Which of 8 crystals that contain oxygen has a minimum direct gap of 1.31 eV, within 0.10 eV? The minimum direct gap is calculated with MS-B86bl in VASP 6.6.1, one candidate at a time. The geometries come from an earlier relaxation with r2SCAN.

Already available for all candidates is the mean atomic mass:

```
candidate       mean atomic mass (u)
Ga2O3 (C2/m)                   37.49
InGaZnO4 (R3m)                 44.85
MgZnO2 (Pmmn)                  30.42
In2O3 (C2/m)                   55.53
CaMgO2 (Pmmn)                  24.10
MgCdO2 (Pmmn)                  42.18
Al2O3 (C2/m)                   20.39
CoBiO3 (R3m)                   63.18
```

Guide for crystals that contain oxygen, from earlier results: a higher mean atomic mass mostly comes with a smaller minimum direct gap.

1. First: InGaZnO4, with a minimum direct gap of 1.45 eV.
2. That is too high, so a crystal with a higher mean atomic mass is next: In2O3, at 55.53 u. It gives 1.31 eV.

This crystal is the one looked for, found after two runs.